Search among crystals that contain indium for a crystal with a given formation energy

This search looked for a crystal among 12 crystals that contain indium whose formation energy was −1.802 eV/atom to within 0.020 eV/atom. Each candidate was calculated separately with r2SCAN+D4 in the unnamed plane-wave code. Earlier calculations had already given volume per atom for every candidate. These values are listed below.

```
candidate   structure  volume per atom (Å³)
GaInSe2        P6_3mc                 27.21
GaIn2Sb3         P3m1                 32.72
In5SbAsP3         R3m                 27.79
AlGa4InSb6         R3                 29.55
CuInS2       P6_3/mmc                 22.49
GaIn2Sb2As       P3m1                 30.50
In6Te2SeS3         Cm                 30.39
InSe             Pnnm                 26.77
In4Se3S            Pm                 29.05
In2O3            C2/m                 12.16
In4Sb3As        P-43m                 33.15
Ga5InSb6         P3m1                 29.46
```

Earlier results for crystals that contain indium showed that those with a larger volume per atom mostly had a higher formation energy. This guided the choice of candidates.

AlGa4InSb6 was calculated first and gave −0.200 eV/atom. To bring the value down toward the target, In2O3 was taken next for its smaller volume per atom of 12.16 Å³. The result was −1.807 eV/atom. This crystal was within the tolerance of the target, and the search ended after two runs.